At what thickness of a film with (100) faces does ZrSiO4 (I-4m2) reach an ionisation energy of 5.159 eV, to within 0.100 eV? To find out, we run RPBE calculations in VASP at several settings. We started from structures that had been relaxed with PBEsol. The settings available for a run are 3.7, 5.6, 7.4 and 9.3 Å, and nothing in between.

Running at 3.7 Å first, we obtain 7.177 eV. With the first run at the end of the range already too high, every remaining candidate lies on one side. The workflow picks 5.6 Å and obtains 5.688 eV. We keep going the same way, now to 7.4 Å, since the last step did not reach the target. The result is 5.621 eV. The direction is right and the step was too short. Going on to 9.3 Å, we get 5.206 eV. Since the value is within the tolerance, the workflow stops at this point.

The runs described above are collected below in the order they were made.

\begin{tabular}{lr}
\hline
thickness (Å) & ionisation energy (eV) \\
\hline
3.7 & 7.177 \\
5.6 & 5.688 \\
7.4 & 5.621 \\
9.3 & 5.206 \\
\hline
\end{tabular}